The aim of this search is to find the biaxial strain in the (111) plane at which the band gap of SrTe (rock salt) reaches 1.796 eV, within 0.010 eV. Each setting is checked by a calculation with r2SCAN in the unnamed code. The structures used here were relaxed beforehand with PBEsol, a separate method from the one used for the properties. No runs can be made between the listed settings, which are -3.6, -2.4, -1.2 and 0 %.

Starting at 0 %, the workflow obtains 2.057 eV. With the starting setting at the edge of what is available and its result above the target, the search can only proceed in one direction. It moves to -2.4 %, where the calculation returns 1.889 eV. The linear estimate from the last two runs is about -3.7 %. Taking the nearest available setting, -3.6 %, the calculation gives 1.790 eV. This meets the target within the allowed tolerance, and the search ends with three runs in total.